Which of 14 crystals of two elements has a density of 3.21 g/cm³, within 0.20 g/cm³? Runs with MACE-MPA-0 in MACE test one candidate at a time.

Each candidate's mean atomic mass is already available:

```
candidate    structure  mean atomic mass (u)
TiP          rock salt                  39.4
GeSb         rock salt                  97.2
Si5Sn            P-6m2                  43.2
Ba2Sn3            Immm                 126.2
V7Rh             Im-3m                  57.4
Al5In             P2/m                  41.6
Ni2P             P-62m                  49.5
AlCu              Cmmm                  45.3
GaP          rock salt                  50.3
SrC2            I4/mmm                  37.2
NiRu             P-3m1                  79.9
Ga3Fe         P4_2/mnm                  66.3
VSi        zinc blende                  39.5
Ni4N             Pm-3m                  49.8
```

Earlier results for crystals of two elements show a trend. Those with a higher mean atomic mass mostly have a higher density. This guides the choice of candidates.

The first candidate, Ga3Fe, gives 6.95 g/cm³. The result is too high. Next is a crystal with a lower mean atomic mass: SrC2, with 37.2 u. It gives 3.27 g/cm³. It meets the target of 3.21 g/cm³ within the tolerance. The search stops after two runs.